At what thickness of a hydrogen-capped film with (10-10) faces would the ionisation energy of C (P6_3/mmc) reach 3.725 eV, within 0.040 eV? Calculations with PBE0@PBE in GPAW 26.7.0 were used to find out. The atomic positions and cells came from an earlier relaxation with PBE. Only a fixed set of settings was available for the simulations: 4.4, 8.7, 13.1 and 17.4 Å.

The initial run was made at 13.1 Å and gave 3.818 eV. Too high, and with only one point the direction was unknown. A second run at 17.4 Å gave 3.728 eV. That settled it. The result lay within the tolerance, and two runs had been enough.